Finding a crystal of a chosen minimum optical phonon frequency among crystals of space group P-42m

Target: a minimum optical phonon frequency of 118.1 cm⁻¹, within 6.0 cm⁻¹, among 13 crystals of space group P-42m. Each candidate is calculated in turn with PET-MAD-S 1.6 in UPET 0.3.1. Earlier calculations give the following values of mean nearest-neighbour distance for the candidates.

```
candidate,mean nearest-neighbour distance (Å)
ScAl5Ga2N8,1.915
Mg5Cd3S8,2.469
ScAlGa2N4,1.944
Tl5CuSe8,2.586
In4As2PN,2.376
ScAl2GaN4,1.939
Si14GeC,2.227
ScGa6InN8,1.980
Li6WGeS8,2.298
Al4Sb2AsP,2.495
Cu2AuAsTe4,2.598
YAlGa2N4,1.976
Si14GeSn,2.381
```

Earlier results for crystals of space group P-42m show that those with a larger mean nearest-neighbour distance mostly have a lower minimum optical phonon frequency. This was used to guide the choice.

For ScAlGa2N4, taken first, the minimum optical phonon frequency is 194.9 cm⁻¹.

Since the last value exceeds the target, a candidate with a larger mean nearest-neighbour distance is chosen. Si14GeC (2.227 Å) gives 118.4 cm⁻¹.

This crystal matches the target, so the search is stopped. Total: two runs.